For 12 films that contain zinc I look for a band gap of 1.61 eV, allowing 0.08 eV. The band gap is calculated in the unnamed code with r2SCAN, one candidate after another.

The following table collects the mean nearest-neighbour distances of the candidates, taken from earlier calculations.

| candidate | crystal structure | film | mean nearest-neighbour distance (Å) |
|---|---|---|---|
| Zn2GaNO2(100) | Cmc2_1 | 14.4 Å | 1.912 |
| Zn3Ru(100) | I4/mmm | 5.6 Å | 2.574 |
| Zn2Cu2AgAuPt2(110) | – | 9 Å, Au at the surface | 2.596 |
| ZnCuAgPt(110) | Pmm2 | 8.9 Å | 2.602 |
| Mg2ZnO3(11-20) | P-3m1 | 9.0 Å | 2.027 |
| ZnCd2Hg2S5(010) | Cm | 6.1 Å | 2.412 |
| BaZnF4(010) | Cmc2_1 | 14.6 Å | 2.099 |
| Zn2GeSnAs4(100) | I-4 | 14.4 Å | 2.453 |
| Sr2ZnBiP(010) | P2_1/m | 4.5 Å | 2.552 |
| Zn2CdHg3Se3S3(10-10) | P31m | 12.4 Å | 2.418 |
| Mg2Zn3CdO6(10-10) | P31m | 9.9 Å | 1.942 |
| LaZnPO(101) | P4/nmm | 7.3 Å | 2.330 |

I choose candidates with the help of earlier results for films that contain zinc: in these, the mean nearest-neighbour distance and the band gap mostly move in opposite directions, so a larger mean nearest-neighbour distance points to a smaller band gap.

For Zn2GeSnAs4(100), the first candidate, the result is 0.58 eV.

The value falls short of the target. Next comes LaZnPO(101), with a smaller mean nearest-neighbour distance of 2.330 Å, and it gives 1.44 eV.

Since the result lies below the target, I choose a candidate with a smaller mean nearest-neighbour distance. It is BaZnF4(010) (2.099 Å), and the result is 5.41 eV.

After three runs, I have not found a suitable crystal. The results and the search rule place the mean nearest-neighbour distance of the wanted crystal between 2.099 Å and 2.330 Å, and no candidate left untried lies in that interval. The nearest value I obtained was 1.44 eV, for LaZnPO(101).